Problem: among 16 films that contain silicon, find one with a work function within 0.070 eV of 3.339 eV. Method: LDA, in Quantum ESPRESSO 7.5, calculating one candidate after another.

For each candidate, the mean nearest-neighbour distance is available from earlier calculations, as listed here.

```
candidate,crystal structure,film,mean nearest-neighbour distance (Å)
BaSi2(11-20),P6/mmm,10.2 Å,2.70
Pt2SiGe(100),Pmn2_1,7.2 Å,2.39
MnCo2Si(110),Heusler,3.9 Å,2.32
NbSiC2(10-10),P6_3mc,8.3 Å,1.91
SiC(11-20),R-3m,9.2 Å,1.68
MnCoSi(010),Pnma,3.5 Å,2.31
Ti4CuSi3(001),–,"10 Å, Cu at the surface",2.42
PdSi(001),Pnma,9.1 Å,2.40
TiSi2(001),Cmcm,3.5 Å,2.42
TiVSi4(010),Amm2,5.1 Å,2.44
CoNiSi4(11-20),R-3m,7.5 Å,2.28
Ti4Si3C(001),–,"10 Å, C at the surface",2.29
LaSi(001),Pnma,5.9 Å,2.68
WMoSi4(100),C2/m,11.7 Å,2.53
TiVCo2Si2(010),P2_1/m,3.6 Å,2.26
Ti3Mo2Si5(010),–,"10 Å, Mo at the surface",2.60
```

For films that contain silicon, earlier results suggest that the work function tends to be smaller when the mean nearest-neighbour distance is larger. We let this guide the search. For the first candidate, Ti4Si3C(001), we obtain a work function of 3.442 eV. Since the value is too high, we look for a larger mean nearest-neighbour distance. MnCo2Si(110), at 2.32 Å, gives 4.992 eV. The result for MnCo2Si(110) moved away from the target, against the rule of thumb. So the mean nearest-neighbour distance is not all that counts, and we continue. Since the value is too high, we look for a larger mean nearest-neighbour distance. BaSi2(11-20), at 2.70 Å, gives 3.322 eV. That matches the target of 3.339 eV, and the search is complete.